In search of the right strain along [010] under uniaxial stress: the volume per atom of MgSnO2 (Imma)

My question here is simple: what strain along [010] under uniaxial stress brings the volume per atom of MgSnO2 (Imma) to 16.042 Å³, give or take 0.004 Å³? To find out, I ran LDA calculations in SIESTA 5.4.2. The settings available to me were limited to 0, +0.5, +1 and +1.5 %.

I began with +0.5 %, which gives 16.068 Å³. So far the value was too high. It is well established that stretching a crystal usually gives it more volume, so the next setting to try was 0 %, and it gave 16.040 Å³. Since this is within the tolerance, there was no need for another run. If I interpolate between my runs, the value should be exactly 16.042 Å³ near +0.036 %.